Our target is a volume per atom of 14.83 Å³ for HfTi2WSi4 (Pm), with a tolerance of 0.01 Å³. The setting we vary is the strain along [010] under uniaxial stress, and each run uses PBEsol in VASP 6.6.1. The available settings are -1, 0, +1 and +2 %. Calculations at any other setting cannot be requested.

At 0 %, the first calculation gives 14.87 Å³.

The next run uses -1 %. It was chosen because the value so far is too high and because stretching a crystal usually gives it more volume. The result is 14.83 Å³. That is close enough to 14.83 Å³ to fall within the tolerance, and the search stops after two runs.